Using r2SCAN in VASP 6.6.1, I look for the pressure at which CsCl (rock salt) reaches a change in volume per atom of −13.3 %, within 0.5 %. I can run calculations only at the following settings: 1, 2, 3 and 4 GPa.

Starting at 1 GPa, I get −5.7 %.
My first run used the setting at one end of the range, and its result came out too high. That leaves only settings on one side, so I ran 3 GPa next, which gives −13.3 %.
This result lies within the tolerance of the target, and I stop after two runs.